Using VASP with PBEsol, candidates among 13 crystals of space group P4/mmm are calculated one by one until one has an electronic permittivity of 2.8, within 0.1. Known minimum direct gap values for the candidates, from earlier calculations:

| candidate | minimum direct gap (eV) |
|---|---|
| NaLiBr2 | 4.4 |
| CsRbI2 | 3.5 |
| MgZnO2 | 2.8 |
| NaLiH2 | 3.8 |
| CsNaF2 | 4.1 |
| LaScAl2O6 | 2.2 |
| Rb2BaZnF6 | 3.9 |
| CaHf2SnO6 | 2.8 |
| CsAgF2 | 1.7 |
| Li4BN2Cl | 2.6 |
| K2IBr | 4.0 |
| NaLiTa2O6 | 2.3 |
| Li2ClF | 6.4 |

Earlier results for crystals of space group P4/mmm show that those with a larger minimum direct gap mostly have a lower electronic permittivity. This guides the choice.

The first calculation, for CsRbI2, gives 3.4. To bring the value down, CsNaF2 is chosen (minimum direct gap 4.1 eV, larger). Result: 2.2. On a linear estimate, the required minimum direct gap is about 3.8 eV. The nearest remaining crystal, NaLiH2 with 3.8 eV, gives 3.6. By a straight-line estimate the target lies at a minimum direct gap of about 4.0 eV. Next is K2IBr (4.0 eV), the closest left: 2.8. Match found. The search ends with this crystal.